## GaAlN2 (P3m1): setting the minimum direct gap by changing the biaxial strain in the (0001) plane

The target is a minimum direct gap of 2.40 eV for GaAlN2 (P3m1), with a tolerance of 0.02 eV. The biaxial strain in the (0001) plane is varied, and each setting is calculated with optB88-vdW in CP2K. Only the values -2.4, -1.2, 0, +1.2 and +2.4 % can be sampled in the calculations.

A first run at 0 % yields 2.66 eV. This is too high. One run does not show which way to go, so a second run is made at −1.2 %. It gives 2.72 eV. The value moved away from the target. The next run goes the other way, to +1.2 %. It gives 2.58 eV. The last step went the right way but not far enough. The next run is at +2.4 %, further on, and gives 2.40 eV. The result is within the tolerance, so the search stops. In total we made four runs.